Sought is the one among 13 crystals that contain lanthanum whose formation energy equals -3.09 eV/atom within 0.10 eV/atom. Each candidate is calculated in turn with PBE using Quantum ESPRESSO 7.5. The mean atomic mass, already known, is listed for each candidate below.

```
candidate          mean atomic mass (u)
SrLa2O4 (Cmcm)                    61.35
La3YZr4O14 (R-3m)                 49.75
LaBi2 (Cmce)                     185.62
La2O3 (Ia-3)                      65.16
LaScO3 (P3m1)                     46.37
La2LuAlO6 (R-3)                   57.58
LaY (R3m)                        113.91
La2BiO2 (I4/mmm)                 103.76
La2VCrO6 (P4/mmm)                 47.68
LaY (NiAs type)                  113.91
RbKLa2Te4 (C2/m)                 114.10
Ba2LaFeO6 (Fm-3m)                 56.54
SrLaBi (I4/mmm)                  145.17
```

Since earlier results for crystals that contain lanthanum show a higher formation energy mostly where the mean atomic mass is higher, the candidates are chosen with this in mind.

Starting with La3YZr4O14, the calculation gives -3.50 eV/atom.

For SrLa2O4, chosen for its higher mean atomic mass of 61.35 u after a result that was too low, the calculation gives -3.15 eV/atom.

Since the result falls within the tolerance of the target, this crystal is the answer and the search ends.